For P (diamond), the question was at which volume per atom its pressure would equal −3.9 GPa, to within 0.4 GPa. Runs with revPBE in the unnamed plane-wave code were made to answer it. Only the settings 19.379, 20.221, 22.749 and 23.593 Å³ were available for the runs.

The first value obtained, at 20.221 Å³, was 1.9 GPa. The result up to this point had been too high. As a smaller volume means a higher pressure, 22.749 Å³ lay on the side that should correct this, and it gave −2.8 GPa. A linear estimate from the last two runs put the target at about 23.34 Å³, so the next run was made at the nearest available setting, 23.593 Å³. It gave −4.0 GPa. That value was close enough to −3.9 GPa, and no further runs were made. In total the search took three runs.

For reference, the runs were gathered in the following table in chronological order.

```
volume per atom (Å³)  pressure (GPa)
20.221                           1.9
22.749                          −2.8
23.593                          −4.0
```